Among 11 crystals that contain zinc, the aim is a minimum direct gap of 3.64 eV within 0.20 eV. Candidates are calculated one after another with PBE0 in VASP. Geometries come from an earlier relaxation with r2SCAN.

Known values of mean atomic mass for all candidates:

| candidate | structure | mean atomic mass (u) |
|---|---|---|
| ZnCd5SeS5 | P31m | 72.2 |
| Zn6Se5S | R3 | 68.3 |
| ZnSe | P4_2/mnm | 72.2 |
| HfZnO3 | R-3 | 58.4 |
| ZnCO3 | R-3c | 25.1 |
| Mg2ZnO3 | P-6m2 | 27.0 |
| ZnPb3SeS3 | Pm | 107.8 |
| Zn4Te3Se | P-43m | 90.4 |
| TiZnO3 | R-3 | 32.2 |
| ZnSe | zinc blende | 72.2 |
| Mg3ZnSe4 | P-43m | 56.8 |

For crystals that contain zinc, earlier results point to a trend: a higher mean atomic mass mostly comes with a smaller minimum direct gap. The choice of candidates follows it. For Zn4Te3Se, the first candidate, the result is 2.72 eV. The next candidate, ZnCd5SeS5, has a lower mean atomic mass (72.2 u), as the last result was too low. It gives 2.87 eV. This is too low, so a crystal with a lower mean atomic mass comes next: HfZnO3, whose mean atomic mass is 58.4 u. It gives 6.73 eV. Next is Zn6Se5S, with a mean atomic mass of 68.3 u, closest among the remaining candidates to the estimate of 69.4 u from a straight line through the last two results. It gives 3.31 eV. In total, four runs were made. The results of those runs and the rule used to choose candidates suggest that the wanted crystal should have a mean atomic mass from 58.4 u to 68.3 u. No candidate left untried lies in that range. The closest result was 3.31 eV, for Zn6Se5S.